# The bulk modulus of crystals of space group R-3c and how to select by it

We want to find, among 11 crystals of space group R-3c, a crystal with a bulk modulus of 213 GPa, allowing 6 GPa either way. The bulk modulus is calculated one candidate after another with r2SCAN in the unnamed plane-wave code. Earlier calculations give the volume per atom of each candidate, as listed in the table below.

```json
[
  {"candidate": "AlBO3", "volume per atom (Å³)": 7.91},
  {"candidate": "AlInO3", "volume per atom (Å³)": 9.91},
  {"candidate": "Ga2O3", "volume per atom (Å³)": 9.64},
  {"candidate": "MnCO3", "volume per atom (Å³)": 10.20},
  {"candidate": "Y2O3", "volume per atom (Å³)": 14.56},
  {"candidate": "CuAg2Sn3", "volume per atom (Å³)": 21.65},
  {"candidate": "In2O3", "volume per atom (Å³)": 12.75},
  {"candidate": "CuPd2Sn3", "volume per atom (Å³)": 19.69},
  {"candidate": "GaBO3", "volume per atom (Å³)": 8.57},
  {"candidate": "CuAu2Sn3", "volume per atom (Å³)": 21.62},
  {"candidate": "In2S3", "volume per atom (Å³)": 22.30}
]
```

Earlier results for crystals of space group R-3c show that volume per atom and bulk modulus mostly move in opposite directions, so that a larger volume per atom tends to go with a smaller value of bulk modulus. We use this to guide the choice among the candidates.

For In2S3, our first candidate, the result is 83 GPa. We are below the target and therefore move to a smaller volume per atom. For MnCO3, at 10.20 Å³, we find 112 GPa. That falls short, so we pick a candidate with a smaller volume per atom, namely GaBO3 (8.57 Å³), which yields 215 GPa. With this result the search ends, since the crystal matches the target of 213 GPa.